Target electron affinity in films with (11-20) faces that contain oxygen: candidate search

Which of 12 films with (11-20) faces that contain oxygen has an electron affinity of 5.471 eV, within 0.100 eV? The electron affinity is calculated with PBEsol in VASP 6.6.1 for one candidate at a time. The band gap of each candidate is known from earlier calculations:

```json
[
  {"candidate": "Zn5Cd3Sn2O10(11-20)", "crystal structure": "–", "film": "8 Å, Sn at the surface", "band gap (eV)": 1.360},
  {"candidate": "AlGaIn2O6(11-20)", "crystal structure": "R-3", "film": "10.5 Å", "band gap (eV)": 1.442},
  {"candidate": "Y2O3(11-20)", "crystal structure": "P-3m1", "film": "3.6 Å", "band gap (eV)": 2.851},
  {"candidate": "ZnGaTlO4(11-20)", "crystal structure": "R3m", "film": "8.5 Å", "band gap (eV)": 0.503},
  {"candidate": "MgAlGaO4(11-20)", "crystal structure": "R3m", "film": "4.7 Å", "band gap (eV)": 2.799},
  {"candidate": "BeO(11-20)", "crystal structure": "wurtzite", "film": "5.4 Å", "band gap (eV)": 5.904},
  {"candidate": "MgCd2O3(11-20)", "crystal structure": "P3m1", "film": "5.1 Å", "band gap (eV)": 1.189},
  {"candidate": "MgZnO2(11-20)", "crystal structure": "R3m", "film": "4.9 Å", "band gap (eV)": 2.057},
  {"candidate": "MgScGaO4(11-20)", "crystal structure": "R3m", "film": "8.2 Å", "band gap (eV)": 3.021},
  {"candidate": "YAlO3(11-20)", "crystal structure": "P3m1", "film": "8.3 Å", "band gap (eV)": 2.782},
  {"candidate": "MgPbO3(11-20)", "crystal structure": "R3c", "film": "10.8 Å", "band gap (eV)": 0.867},
  {"candidate": "GaAgO2(11-20)", "crystal structure": "R-3m", "film": "9.0 Å", "band gap (eV)": 0.729}
]
```

Guide for the choice: in earlier results on films with (11-20) faces that contain oxygen, those with a larger band gap mostly had a smaller electron affinity.

The search begins with GaAgO2(11-20), which gives 4.564 eV.

That is too low. Next comes a crystal with a smaller band gap: ZnGaTlO4(11-20), at 0.503 eV. It gives 5.431 eV.

This crystal matches the target of 5.471 eV. The search ends after two runs.